The task is to set the thickness of a film with (010) faces so that the band gap of CsCN (Amm2) is 6.003 eV, give or take 0.010 eV. We use HSE06 calculations in Quantum ESPRESSO. The crystal structures were relaxed with r2SCAN before these calculations. Only the following settings are possible for the runs: 8.6, 11.5, 14.4 and 17.2 Å.

We start at 17.2 Å. The result is 5.806 eV. The search started at one end of the range, and the result was too low. That leaves only the settings on one side. I chose 11.5 Å for the next run. The result was 5.956 eV.

The last change was in the right direction. It was not enough, so we go on to 8.6 Å. This gives 6.004 eV. That is close enough to the target of 6.003 eV. The search stops here.